## Finding the biaxial strain in the (0001) plane at which SiO2 (P6_3/mmc) reaches a target mean nearest-neighbour distance

I looked for the biaxial strain in the (0001) plane that brings the mean nearest-neighbour distance of SiO2 (P6_3/mmc) to 1.6190 Å, within 0.0009 Å, using Vashishta in LAMMPS and trying one setting after another. I should add that I can only run the calculations at -1, 0, +1 and +2 % and at nothing in between.

To begin with I tried 0 %, which gave 1.6092 Å. The value so far was too low, and since stretching a crystal usually moves its atoms apart, the next setting had to lie on the side that corrects this. I chose +1 %, which gave 1.6145 Å.

Drawing a straight line through the last two results puts the target at roughly +1.8 %. The closest setting I could use was +2 %, and there the result was 1.6191 Å. Since this lies within the tolerance, the search was complete after three runs.